**Tuning the lattice parameter a of Hf2SnPbO6 (P4/mmm) by adjusting the pressure**

This search looks for the pressure that brings the lattice parameter a of Hf2SnPbO6 (P4/mmm) to 4.104 Å, with a tolerance of 0.003 Å, using PBE calculations run in CP2K. The calculations are restricted to the following settings: 0, 3, 6 and 9 GPa.

We begin at 0 GPa, which yields 4.128 Å.

With the value too high, the choice of the next setting follows from the fact that pressure usually shortens the lattice parameters. Accordingly, 3 GPa is tried next, and it yields 4.104 Å.

This is within the tolerance of the target, so the search ends here.